# Finding a wanted maximum zone-centre phonon frequency without LO shift among crystals of two elements

This search asks which of 11 crystals of two elements reaches a maximum zone-centre phonon frequency without LO shift of 212.70 cm⁻¹, within 10.00 cm⁻¹. The maximum zone-centre phonon frequency without LO shift is computed for a single candidate at each step, with RPBE in Quantum ESPRESSO.

Earlier work has given us the mean nearest-neighbour distance for all candidates, shown in the following table.

```
candidate           mean nearest-neighbour distance (Å)
AlRu (CsCl type)                                  2.614
SiC (zinc blende)                                 1.899
InAs (zinc blende)                                2.707
InP (zinc blende)                                 2.601
GaIr (CsCl type)                                  2.661
NbN (rock salt)                                   2.218
SiSn (zinc blende)                                2.647
HfN (rock salt)                                   2.282
CoRu (CsCl type)                                  2.554
GaRu (CsCl type)                                  2.638
CdO (rock salt)                                   2.416
```

For crystals of two elements, earlier results suggest a simple guide: a larger mean nearest-neighbour distance usually comes with a lower maximum zone-centre phonon frequency without LO shift.

For GaIr, the first candidate, we obtain 164.11 cm⁻¹. The value falls short, so we look for a smaller mean nearest-neighbour distance. InP has 2.601 Å and gives 275.46 cm⁻¹. Drawing a straight line through the two latest results suggests a mean nearest-neighbour distance of about 2.635 Å. The closest remaining candidate is GaRu (2.638 Å), which gives 203.82 cm⁻¹. This is close enough, so the search ends with this crystal after three runs.